### A crystal with a set longitudinal speed of sound among crystals of two elements

Among 11 crystals of two elements, one with a longitudinal speed of sound of 4.1 km/s, within 0.2 km/s, is sought. Each candidate gets a separate r2SCAN calculation in the unnamed plane-wave code.

Each candidate's mean atomic mass is known in advance and listed below.

| candidate | structure | mean atomic mass (u) |
|---|---|---|
| ZrZn2 | cubic Laves | 73.99 |
| ScH2 | fluorite | 15.66 |
| MoN | WC type | 54.98 |
| LuAu | CsCl type | 185.97 |
| ScTe | NiAs type | 86.28 |
| CrPt4 | I4/m | 166.46 |
| RuSi | CsCl type | 64.58 |
| SnN3 | R-3m | 40.18 |
| Si3Ge | C2/m | 39.22 |
| PtGe2 | Pnnm | 113.45 |
| Nb3W5 | Im-3m | 149.74 |

For crystals of two elements, earlier results show mean atomic mass and longitudinal speed of sound mostly moving in opposite directions. A higher mean atomic mass therefore points to a lower longitudinal speed of sound.

1. The search starts with LuAu, which gives 3.4 km/s.
2. Too low, so the search moves to a lower mean atomic mass and takes CrPt4 (166.46 u), which yields 4.2 km/s.

The search ends here. This crystal meets the target of 4.1 km/s.